# AlInAs2 (P-4m2): setting mean nearest-neighbour distance by biaxial strain in the (001) plane

Search over biaxial strain in the (001) plane for AlInAs2 (P-4m2). Target mean nearest-neighbour distance: 2.5028 Å ± 0.0010 Å. Method PET-OMat-S+D3(BJ), program UPET 0.3.1. Runs are possible only at -3.6, -2.4, -1.2 and 0 %.

Starting at 0 %: 2.5120 Å.

Current result: too high. Because stretching a crystal usually moves its atoms apart, -1.2 % is the setting to try next. The run gives 2.5028 Å.

That meets the target of 2.5028 Å within tolerance. Search closed after two runs.